We seek the biaxial strain in the (001) plane for which the calculated volume per atom of TaFeSb (half-Heusler) equals 17.13 Å³ within 0.02 Å³. All runs use PBEsol in VASP 6.6.1. For this question, the available settings are -1, -0.5, 0, +0.5 and +1 % only.

The first run, at 0 %, gives 17.01 Å³.

The value so far is too low. Since stretching a crystal usually gives it more volume, the next setting is +0.5 %, which gives 17.13 Å³.

This agrees with the target of 17.13 Å³ to within the tolerance, which ends the search after two runs.